Screening films that contain arsenic by electron affinity

Here 12 films that contain arsenic are searched for an electron affinity of 4.055 eV, within 0.050 eV, with one candidate at a time calculated by r2SCAN in GPAW 26.7.0. All structures had first been relaxed with PBEsol.

Values of the band gap for all candidates are available from earlier calculations and appear below.

```
candidate         crystal structure    film  band gap (eV)
Al2AsP(11-20)                   R3m   5.9 Å           0.54
AlTlAsP(11-20)                 P3m1  10.3 Å           0.86
Ga2AsP(100)                  Pmn2_1   7.9 Å           1.38
Ga3AsP2(11-20)                 P3m1   7.8 Å           1.40
Al5As4P(100)                   Imm2   4.0 Å           2.34
GaIn2As3(100)                 I-4m2   6.3 Å           0.48
Al5InAs6(010)                    Cm  12.2 Å           1.29
Al2GaAsP2(11-20)               P3m1   5.9 Å           0.63
AlGa2As3(010)                  Imm2  18.1 Å           1.18
BeGeAs2(11-20)                  R3m   7.6 Å           0.41
AlGa3As2P2(010)                  Cm   9.8 Å           1.14
AlGaInAs3(010)                   Cm   8.2 Å           1.41
```

Among films that contain arsenic, a larger band gap has mostly gone with a smaller electron affinity in earlier results, and this guides the search. First comes Al2GaAsP2(11-20), with an electron affinity of 5.079 eV. That is too high, so a crystal with a larger band gap comes next: Al5As4P(100), whose band gap is 2.34 eV. It gives 3.642 eV. That is too low, so a crystal with a smaller band gap comes next: AlGaInAs3(010), whose band gap is 1.41 eV. It gives 3.953 eV. A straight line through the last two results puts the target at a band gap of about 1.10 eV. Of those left, AlGa3As2P2(010) comes nearest (1.14 eV), and it gives 4.356 eV. By a linear estimate from the last two results, the target corresponds to a band gap of about 1.34 eV. The closest remaining candidate, Ga2AsP(100) at 1.38 eV, gives 4.056 eV. Since this is within the tolerance of the target value, this crystal is the one that was looked for, found after five runs.